Which biaxial strain in the (010) plane gives SiGe2SnO8 (Immm) a mean nearest-neighbour distance of 1.8408 Å, within 0.0020 Å? We find out by calculation with MACE-MPA-0 in MACE 0.3.16. Runs are available only at -2.4, -1.6, -0.8 and 0 %.

The search starts at -1.6 %, which gives 1.8455 Å. At this point the value is too high. A known fact helps here: stretching a crystal usually moves its atoms apart. It points the search toward -2.4 %. The value for -2.4 % is 1.8368 Å. The target of 1.8408 Å is bracketed by -2.4 % and -1.6 %. There is no setting between these two. Neither result is within the tolerance. We report -2.4 % as closest, with 1.8368 Å. A straight line between the two results hits the target at roughly -2.03 %.